Among 15 crystals that contain copper, one with a minimum direct gap of 0.63 eV (tolerance 0.06 eV) is sought. Each candidate is calculated in turn at the r2SCAN level in GPAW. The calculations were performed on structures previously relaxed with PBE.

Known values of the mean atomic mass for all candidates are given in the following table.

| candidate | structure | mean atomic mass (u) |
|---|---|---|
| GaCuAsCl | I2_12_12_1 | 61 |
| Al2CuAgS4 | I-4 | 44 |
| CuBS2 | R3m | 35 |
| ScAlCu2O4 | P2/m | 33 |
| AlInCu2O4 | P2/m | 42 |
| NaCuCl2 | P3m1 | 39 |
| GaInCu2S4 | I-4 | 55 |
| CuBiS2 | I-42d | 84 |
| GaInCu2O4 | P-3m1 | 47 |
| Li2TiCu2S4 | I-42m | 35 |
| Al2Cu2Se3S | C2 | 56 |
| ScInCu2O4 | P2/m | 44 |
| ScCuS2 | P3m1 | 43 |
| CuInS2 | I-42d | 61 |
| Ga2Cu2Se3S | C2 | 67 |

Among crystals that contain copper, a higher mean atomic mass has mostly been found together with a smaller minimum direct gap in earlier results. This trend is used to select candidates. Starting with ScAlCu2O4, the result is 2.36 eV. Above target. Next is Ga2Cu2Se3S, with a higher mean atomic mass (67 u). Result: 0.47 eV. Since the value is below the target, GaCuAsCl is chosen next for its lower mean atomic mass of 61 u. It yields 0.64 eV. This crystal is the one sought, and the search ends.